### Locating a prescribed band gap within crystals that contain beryllium

Target: a band gap of 5.51 eV, within 0.10 eV. Candidates: 12 crystals that contain beryllium. Method: HSE06@PBE in GPAW, one candidate per run. Structural relaxation was done in advance, with r2SCAN+D3(BJ).

Known beforehand for all candidates is the mean atomic mass, given here:

| candidate | structure | mean atomic mass (u) |
|---|---|---|
| BeI2 | Ibam | 87.6 |
| BeCl2 | Ibam | 26.6 |
| BeIBr | Ima2 | 71.9 |
| BeBr2 | Ibam | 56.3 |
| BeBrCl | Ima2 | 41.5 |
| BeCl2 | fluorite | 26.6 |
| BeCl2 | CdI2 type | 26.6 |
| Be4IBr6Cl | Pm | 56.5 |
| Be4I5Br3 | P1 | 75.9 |
| Be2Br3Cl | Cm | 48.9 |
| Be2BrCl3 | Cm | 34.0 |
| Be2IBr3 | Cm | 64.1 |

Previous results on crystals that contain beryllium indicate that the band gap is mostly smaller when the mean atomic mass is higher. This trend directs the search.

1. The calculation for BeCl2 (Ibam) comes first and yields 7.86 eV.
2. Above target, so the next candidate is Be2IBr3, with a higher mean atomic mass of 64.1 u. It gives 5.94 eV.
3. Fitting a straight line to the last two points places the target near a mean atomic mass of 72.5 u. BeIBr, with 71.9 u, is nearest among those left and yields 5.50 eV.

With this result inside the tolerance, the crystal is identified and the search is complete after three runs.